**Finding the share of W replaced by Mo that gives NbW3Se5S3 (Pm) a chosen formation energy**

The task is to find the share of W replaced by Mo at which NbW3Se5S3 (Pm) has a formation energy of −0.9063 eV/atom, give or take 0.0050 eV/atom. We use LDA in SIESTA and try one setting after another. Only 0, 33.3, 66.7 and 100 % are available as settings for the runs, and any answer must be chosen from among them.

We begin with a first run at 33.3 %, which gives −0.8420 eV/atom.

That lies above the target, and one run alone cannot tell us the direction. A second run at 66.7 % gives −0.8775 eV/atom.

A linear estimate from the last two runs points to roughly 94 %. The nearest setting we can use is 100 %, which gives −0.9046 eV/atom.

That result is close enough to the target, −0.9063 eV/atom, and the search ends after three runs.